For 17 crystals of space group Imm2, the aim is to find one with a Debye temperature of 137 K (tolerance 20 K). The Debye temperature was obtained one candidate at a time, using PET-MAD-S 1.6+D3(BJ) in UPET 0.3.1. Values of volume per atom known from earlier calculations are listed below for each candidate:

<table>
<tr><th>candidate</th><th>volume per atom (Å³)</th></tr>
<tr><td>Al5SbAs3P</td><td>23.3</td></tr>
<tr><td>Al3SbAsP</td><td>23.8</td></tr>
<tr><td>GaIn4As5</td><td>26.8</td></tr>
<tr><td>AlGa2Sb2As</td><td>26.5</td></tr>
<tr><td>Ta2Nb4AsP5</td><td>15.9</td></tr>
<tr><td>TaNbP2</td><td>15.6</td></tr>
<tr><td>Ga2InSb3</td><td>30.3</td></tr>
<tr><td>Y2Sc3In2N7</td><td>12.5</td></tr>
<tr><td>Cd2HgTe2Se</td><td>32.6</td></tr>
<tr><td>Zn5Hg2Te6Se</td><td>28.8</td></tr>
<tr><td>LuScInN3</td><td>12.2</td></tr>
<tr><td>In5As3P2</td><td>26.9</td></tr>
<tr><td>AlGaIn6Sb6P2</td><td>30.5</td></tr>
<tr><td>Al5As3P2</td><td>21.6</td></tr>
<tr><td>Cd4HgTe4Se</td><td>33.3</td></tr>
<tr><td>BaSrBi</td><td>41.0</td></tr>
<tr><td>Al2GaIn2Sb5</td><td>30.9</td></tr>
</table>

Previous results on crystals of space group Imm2 were used as a guide. For these, a larger volume per atom has mostly been accompanied by a lower Debye temperature. AlGa2Sb2As was calculated first and gives 286 K. To bring the result down, Cd4HgTe4Se was tried, having a larger volume per atom of 33.3 Å³. It gives 143 K. This is therefore the crystal that was being looked for, with the target of 137 K met within tolerance.